We seek, among 8 crystals that contain yttrium, a crystal whose effective hole mass is 0.346 mₑ, to within 0.030 mₑ. Candidates are calculated one after another with revTPSS in VASP 6.6.1. Before these calculations, the structures were relaxed with PBE.

The following table gives the minimum direct gap of the candidates. The values come from earlier calculations.

```
candidate         structure  minimum direct gap (eV)
YSc3InN5                R3m                      1.4
LuYAl2O6              P-3m1                      3.9
LaYAl2O6              P-3m1                      3.6
YAlO3      cubic perovskite                      3.5
YScInN3                I4mm                      0.7
YInN2                  R-3m                      1.7
YAl2BN4                P3m1                      2.1
YScAl2O6              P-3m1                      4.1
```

Among crystals that contain yttrium, a larger minimum direct gap has mostly gone with a larger effective hole mass in earlier results. The search uses this to choose among the candidates. The first candidate is LuYAl2O6. Its effective hole mass comes out as 1.150 mₑ. Since the value is too high, the next candidate should have a smaller minimum direct gap. For YInN2 (1.7 eV), the result is 0.609 mₑ. This is too high, so a crystal with a smaller minimum direct gap comes next. It is YScInN3, with a minimum direct gap of 0.7 eV, and it gives 0.363 mₑ. This value is close enough to the target of 0.346 mₑ. The search among the crystals ends here.